# Finding the biaxial strain in the (001) plane at which BaSrZr2O6 (Fm-3m) reaches a target density

The question is at which biaxial strain in the (001) plane the density of BaSrZr2O6 (Fm-3m) reaches 5.922 g/cm³, within 0.010 g/cm³. We answer it with LDA calculations in VASP. Any run has to use one of -2.4, -1.6, -0.8 and 0 %. Settings in between are not available.

The first run, at -0.8 %, gives 5.994 g/cm³. The value so far is too high. Since stretching a crystal usually lowers its density, the next setting to try is 0 %, and it gives 5.921 g/cm³. This is close enough to 5.922 g/cm³, within the tolerance. The search ends after two runs. Between the runs, a setting of about -0.011 % would hit 5.922 g/cm³ exactly.